We have 8 crystals of space group R3m that contain sulfur. We want one with a volume per atom of 24.593 Å³, give or take 0.200 Å³. Each candidate is calculated in turn, using PET-OMat-S in UPET.

To guide the choice, we use the mean atomic mass. It is known for all candidates, as listed below.

| candidate | mean atomic mass (u) |
|---|---|
| Cd2Pb3Se2S3 | 110.05 |
| ZnAlAsS | 49.84 |
| Mg2Cd3S5 | 54.61 |
| ZnAlPS | 38.85 |
| ZnAlSbS | 61.55 |
| NbInCS | 62.95 |
| CdSnSeS | 85.54 |
| CdGeTeS | 86.17 |

For crystals of space group R3m that contain sulfur, past results show a trend. When the mean atomic mass is higher, the volume per atom is mostly larger as well. We let this guide the search.

Our first calculation is for Cd2Pb3Se2S3. It gives 25.570 Å³.

Above the target, so the next candidate should have a lower mean atomic mass. CdGeTeS, at 86.17 u, gives 25.302 Å³.

Since the value exceeds the target, the next candidate should have a lower mean atomic mass. This is NbInCS, at 62.95 u, which yields 17.836 Å³.

A linear estimate from the last two results points to a mean atomic mass near 83.96 u. The closest remaining candidate is CdSnSeS, with 85.54 u. Its result is 24.499 Å³.

We have found the crystal we were looking for. The search is over.